At which biaxial strain in the (110) plane does the band gap of Cd2SiSnP4 (I-4) come to 0.90 eV, to within 0.02 eV? Calculations with LDA in VASP are used to answer this. The crystal structures had been relaxed with r2SCAN before these calculations were performed. Calculations are available only at the following settings: -2.4, -1.2, 0, +1.2 and +2.4 %.

At 0 %, the initial calculation yields 0.99 eV.

The result lies above the target. To establish the direction of the trend, a second run is performed at -1.2 %, with the result 1.07 eV.

The straight line defined by the last two runs meets the target at approximately +1.3 %. The next run is therefore made at +1.2 %, the nearest available setting, giving 0.89 eV.

The deviation from the target is within the tolerance, and the search stops here.

The runs described above are listed below in the order in which they were carried out.

| strain (%) | band gap (eV) |
|---|---|
| 0 | 0.99 |
| -1.2 | 1.07 |
| 1.2 | 0.89 |